**Finding the biaxial strain in the (0001) plane that gives Ge3Sn (R3m) the wanted volume per atom**

I want to find the biaxial strain in the (0001) plane at which Ge3Sn (R3m) has a volume per atom of 25.95 Å³, to within 0.03 Å³. The runs use GFN1-xTB in tblite. The setup allows runs at -1, -0.5, 0, +0.5 and +1 %, with no settings in between or beyond these.

I start at 0 %, which gives 26.19 Å³.

The value so far is too high. Since stretching a crystal usually gives it more volume, the next run moves to -1 %, which gives 25.88 Å³.

The results at -1 % and 0 % bracket the target. A run at -0.5 %, between the two, gives 26.03 Å³.

Result: no suitable setting. -1 % and -0.5 % are adjacent, and the target of 25.95 Å³ falls between their values, though neither is within the tolerance. Of the two, -1 % is closer, giving 25.88 Å³. Linear interpolation suggests the target would be met at about -0.77 %.